# Adjustment of the uniaxial stress of Ta3MoSe8 (Imm2) by variation of strain along [100] under uniaxial stress

The aim is to find the strain along [100] under uniaxial stress at which the uniaxial stress of Ta3MoSe8 (Imm2) reaches -0.77 GPa, within 0.10 GPa. This is determined by calculations with rev-vdW-DF2 in VASP 6.6.1. Calculations are available only at -1, -0.5, +0.5 and +1 %.

The first run, at +0.5 %, gave 0.69 GPa. It is known that more stretching needs more tensile stress. Because the current value is too high, -0.5 % was chosen next, and it yielded -0.72 GPa. This is within the tolerance of the target, and the search was ended after two runs.